**Finding the biaxial strain in the (0001) plane that gives Al4CoNi2Ru (R-3m) a desired volume per atom**

This section seeks the biaxial strain in the (0001) plane at which Al4CoNi2Ru (R-3m) attains a volume per atom of 12.428 Å³, to within 0.030 Å³, using PBE as implemented in VASP. Calculations are available only at -1.6, -0.8, 0, +0.8 and +1.6 %, so the answer can be given only in terms of these settings.

The search begins at -0.8 %, where the calculation yields 12.270 Å³. It is established that stretching a crystal usually gives it more volume. As the value found up to this point is too low, the search continued at +0.8 %, where the calculation gave 12.559 Å³. A straight line through the last two runs reaches the target at about +0.07 %. The nearest available setting is 0 %, which gives 12.412 Å³. Since this agrees with the target of 12.428 Å³ within the tolerance, no further runs are needed.